**Among crystals of four elements, a crystal with the wanted density**

Which of 9 crystals of four elements has a density of 3.349 g/cm³, within 0.080 g/cm³? The density is calculated with N12-SX in VASP, one candidate at a time.

The following table lists the candidates and their mean atomic masses, which are already known.

\begin{tabular}{lr}
\hline
candidate & mean atomic mass (u) \\
\hline
Ca2MgAsN (P4/mmm) & 38.68 \\
KLiMgTe2 (I-4m2) & 65.11 \\
Ca2MgSbN (P4/mmm) & 48.05 \\
KLiZnTe2 (I-4m2) & 73.32 \\
KLiHgTe2 (I-4m2) & 100.37 \\
Ca2MgPN (P4/mmm) & 29.89 \\
KLiCdTe2 (I-4m2) & 82.73 \\
In3AgAs2Se2 (P-4m2) & 95.01 \\
Al3AgAs2Se2 (P-4m2) & 62.08 \\
\hline
\end{tabular}

In earlier results for crystals of four elements, a higher density is mostly found together with a higher mean atomic mass. This helps in picking the next candidate.

The first candidate is KLiHgTe2, and its density comes out as 5.370 g/cm³.

This is above the target, and Ca2MgSbN is chosen next for its lower mean atomic mass of 48.05 u. It yields 3.910 g/cm³.

The result lies above the target. The next candidate therefore has a lower mean atomic mass: Ca2MgPN, at 29.89 u, which gives 2.710 g/cm³.

The last two results, joined by a straight line, point to a mean atomic mass of about 39.56 u. Running Ca2MgAsN (38.68 u), the nearest remaining, gives 3.396 g/cm³.

This is the crystal sought, since its result meets the target of 3.349 g/cm³.